Among 14 crystals of space group F-43m, one with a band gap of 1.980 eV is wanted. Results within 0.300 eV count as a match. The band gap comes from r2SCAN calculations in GPAW, done for one candidate after another. Before these calculations, all structures were relaxed with PBE.

The table below shows the known mean atomic mass of each candidate.

| candidate | mean atomic mass (u) |
|---|---|
| LuZnAlPd | 93 |
| CsKGaAgF6 | 46 |
| CuRh2P2I2 | 84 |
| BaCaYTaO6 | 54 |
| GaCo4AuS8 | 54 |
| SrHfMoO6 | 51 |
| CsRbGeF6 | 45 |
| AlCoAgIr | 97 |
| TiCoNiMo | 65 |
| BaSrZrHfO6 | 59 |
| AlCoNiRu | 61 |
| SiCO4 | 17 |
| TaMnAlRh | 91 |
| AlFeNiPt | 84 |

The choice of candidate follows earlier results. For crystals of space group F-43m, the band gap mostly falls as the mean atomic mass rises.

First, BaSrZrHfO6 is calculated. The result is 3.944 eV. The value lies above the target. A crystal with a higher mean atomic mass is therefore next. This is CuRh2P2I2, at 84 u. The result is 0.000 eV. Following a linear estimate, the target should lie at a mean atomic mass of about 71 u. No remaining crystal is closer to this than TiCoNiMo, at 65 u. Its result is 0.000 eV. The value lies below the target. A crystal with a lower mean atomic mass is therefore next. This is AlCoNiRu, at 61 u. The result is 0.000 eV. After four runs, no matching crystal was found. The search rule and the earlier results set the expected mean atomic mass between 59 u and 61 u. However, no untried candidate has a mean atomic mass in this interval. The nearest result belongs to BaSrZrHfO6, with a value of 3.944 eV.